# The density of PdTe2 (CdI2 type) as we varied the pressure

We wanted to find the pressure at which PdTe2 (CdI2 type) had a density of 8.649 g/cm³, give or take 0.040 g/cm³. For that we ran PBE in VASP 6.6.1. Only the settings 0, 1.5, 3 and 6 GPa are admissible for the calculations.

The first run, at 0 GPa, gave 7.915 g/cm³.

Since pressure raises the density, and our value was too low, we went to 3 GPa next. It came out at 8.311 g/cm³.

We drew a straight line through the last two points, which hit the target near 5.6 GPa. We ran at 6 GPa, the closest setting we had, and got 8.623 g/cm³.

That fell inside the tolerance, and we were done after three runs.

All of the runs from above are collected in the table below, first to last.

```
pressure (GPa)  density (g/cm³)
0                         7.915
3                         8.311
6                         8.623
```